**The strain along [100] under uniaxial stress needed for a given transverse strain of Fe2Co2BC (Pm)**

At which strain along [100] under uniaxial stress does the transverse strain of Fe2Co2BC (Pm) reach 0.588 %, within 0.100 %? Calculations with PET-OMat-S in UPET 0.3.1 answer the question. Calculations are available only at -3, -1.5, +1.5 and +3 %.

A first run at -3 % yields 1.244 %.

The value found up to this point is too high. A crystal that is stretched in one direction usually shrinks across it, so the search moves to -1.5 %, where the result is 0.603 %.

Since the value is now within the tolerance, no further runs are needed. The search took two runs in all.